This protocol describes a search for the biaxial strain in the (001) plane at which the density of KNaBr2F8 (I422) equals 3.017 g/cm³ within 0.010 g/cm³. All runs use PBE in GPAW. Keep in mind that calculations are possible at -3, -1.5, 0, +1.5 and +3 % and at no other settings.

We start at -1.5 % and obtain 3.072 g/cm³. Known from physics: stretching a crystal usually lowers its density. With the current value too high, the search moves to +1.5 % and obtains 2.957 g/cm³. The last two runs, joined by a straight line, point to roughly -0.1 %. At 0 %, the nearest setting available, the result is 3.014 g/cm³. That meets the target of 3.017 g/cm³: at 0 % the result is 3.014 g/cm³. The search took three runs.